One of 12 crystals that contain niobium is to be found whose minimum direct gap is 1.18 eV, to within 0.10 eV. PBEsol calculations in VASP treat one candidate at a time. Before these calculations, each structure was relaxed with PBE. Known beforehand is the mean atomic mass of every candidate:

<table>
<tr><th>candidate</th><th>structure</th><th>mean atomic mass (u)</th></tr>
<tr><td>TaNbAl2Fe4</td><td>R-3m</td><td>68.9</td></tr>
<tr><td>NbVZnCdO7</td><td>P1</td><td>39.4</td></tr>
<tr><td>RbCa2Nb3O10</td><td>P4/mmm</td><td>37.8</td></tr>
<tr><td>TaNbO5</td><td>Pmn2_1</td><td>50.6</td></tr>
<tr><td>TaNbO5</td><td>I4mm</td><td>50.6</td></tr>
<tr><td>Nb2Pd3Te8</td><td>Pbam</td><td>117.4</td></tr>
<tr><td>Lu4NbAlO10</td><td>Cc</td><td>61.2</td></tr>
<tr><td>Sr4ScNbO8</td><td>C2/m</td><td>44.0</td></tr>
<tr><td>ScNbPb2O6</td><td>Amm2</td><td>64.8</td></tr>
<tr><td>TaNbAl2Pb4O12</td><td>I4/mmm</td><td>67.4</td></tr>
<tr><td>Nb2Pd3Se8</td><td>Pbam</td><td>87.4</td></tr>
<tr><td>NaCa2Nb3O10</td><td>P4/mmm</td><td>33.9</td></tr>
</table>

Guide: among crystals that contain niobium, earlier results link a higher mean atomic mass with a smaller minimum direct gap in most cases. The first candidate is ScNbPb2O6. Its minimum direct gap comes out as 2.79 eV. To lower the result, the next crystal has a higher mean atomic mass: Nb2Pd3Se8, 87.4 u, giving 0.65 eV. The result is below the target. A lower mean atomic mass is needed, so TaNbAl2Fe4 (68.9 u) comes next and gives 0.26 eV. TaNbAl2Fe4 does not follow the guide, as its result moved away from the target. So more than mean atomic mass matters, and the search continues. To raise the result, the next crystal has a lower mean atomic mass: TaNbAl2Pb4O12, 67.4 u, giving 1.16 eV. This matches the target of 1.18 eV, so this crystal is the one sought. The search ends after four runs.